The question addressed is which pressure gives Y2BrNF2 (P-6m2) a density of 5.323 g/cm³ to within 0.010 g/cm³. The answer comes from a series of LDA calculations in Quantum ESPRESSO. Runs are possible only at the following settings: 0, 1.5, 3 and 4.5 GPa.

The initial run is made at 1.5 GPa and returns 5.175 g/cm³. It is known that pressure raises the density. With the value so far too low, the workflow continues on the side this indicates and calculates 4.5 GPa, which yields 5.320 g/cm³. This meets the target within the allowed tolerance, and the search ends with two runs in total.